Determination of the strain along [001] under uniaxial stress at which HfTi4N5 (I4/m) attains a target density

The question addressed here was at which strain along [001] under uniaxial stress the density of HfTi4N5 (I4/m) would equal 7.32 g/cm³ to within 0.01 g/cm³. It was answered with r2SCAN calculations in VASP 6.6.1. The grid of settings comprised 0, +1, +2 and +3 % only.

At +2 %, the initial calculation yielded 7.22 g/cm³.

The result was too low. It is known that stretching a crystal usually lowers its density. The search therefore moved to 0 %, and this run gave 7.31 g/cm³.

The value was within the tolerance, and the search was complete after two runs.